### Searching crystals that contain carbon for a target density of states at the Fermi level

Among 9 crystals that contain carbon, the search looks for a density of states at the Fermi level of 0.475 states/eV per atom, within 0.010 states/eV per atom. Each candidate receives its own calculation with LDA (VWN) in FLEUR MaX-R8.1. A separate method, PBEsol, supplies the relaxed crystal structures used here. The table below gives the known mean atomic mass for all candidates.

```
candidate  structure  mean atomic mass (u)
ScNbC2          R-3m                  40.5
ZrNbC2          R-3m                  52.0
TiC           P6_3mc                  29.9
TaVMoC3         P3m1                  60.6
LuNbC2          R-3m                  73.0
YNbC2           R-3m                  51.5
TaNbVC3         P3m1                  60.1
Ti2CN         P4/mmm                  30.4
TaVWC3          P3m1                  75.3
```

For crystals that contain carbon, earlier results link a higher mean atomic mass to a higher density of states at the Fermi level in most cases. The choice of the next candidate follows this trend.

1. A calculation for TaNbVC3, the first candidate, gives a density of states at the Fermi level of 0.401 states/eV per atom.
2. That is too low, so the next candidate has a higher mean atomic mass: LuNbC2, with a mean atomic mass of 73.0 u. It gives 0.168 states/eV per atom.
3. The step to LuNbC2 goes the wrong way despite the rule of thumb. The mean atomic mass guides the search only roughly. Since the value lies below the target, the search picks TaVWC3, whose mean atomic mass of 75.3 u is higher. It gives 0.477 states/eV per atom.

This matches the target of 0.475 states/eV per atom, and the search ends after three runs.